# Choosing the pressure that gives SrSnO3 (Imma) a target lattice parameter c

The lattice parameter c of SrSnO3 (Imma) is to be brought to 5.685 Å, within 0.004 Å, by choosing the pressure. Calculations use PBEsol in VASP. Only the settings 0, 2.5, 5, 7.5 and 10 GPa are available for calculation.

Run 1 is at 5 GPa and gives 5.727 Å. The search has so far given a value that is too high. We used the fact that pressure usually shortens the lattice parameters to choose the next setting. That setting is 10 GPa. The result is 5.688 Å. The deviation from 5.685 Å is within the tolerance. In total, the search took two runs.